# Matching a given maximum zone-centre phonon frequency without LO shift among crystals of space group Cmmm

This section searches 10 crystals of space group Cmmm for one whose maximum zone-centre phonon frequency without LO shift is 313.96 cm⁻¹, within 20.00 cm⁻¹. Each candidate is calculated separately with SevenNet-0 in SevenNet 0.13.0.

The volume per atom of each candidate, known from earlier calculations, is listed in the following table.

```
candidate     volume per atom (Å³)
Pb2Br2O                      28.18
Zr2HfPb3O9                   14.78
TiCO4                         8.39
Sc4GaInBi2N8                 12.81
CoCu                         11.49
Sn3PbO8                      13.09
TiGeO4                       10.25
Co3PdSi8                     13.69
NbTeO                        18.80
TiSiO4                        9.32
```

Earlier results for crystals of space group Cmmm show that a larger volume per atom mostly goes with a lower maximum zone-centre phonon frequency without LO shift. This tendency guided the choice of candidates. Starting with TiSiO4, the calculated value is 843.22 cm⁻¹. The value exceeds the target. The next candidate therefore has a larger volume per atom: NbTeO, at 18.80 Å³, which gives 524.24 cm⁻¹. Since the result is too high, Pb2Br2O is chosen next for its larger volume per atom of 28.18 Å³. Its calculated value is 316.19 cm⁻¹. This crystal is therefore the one sought.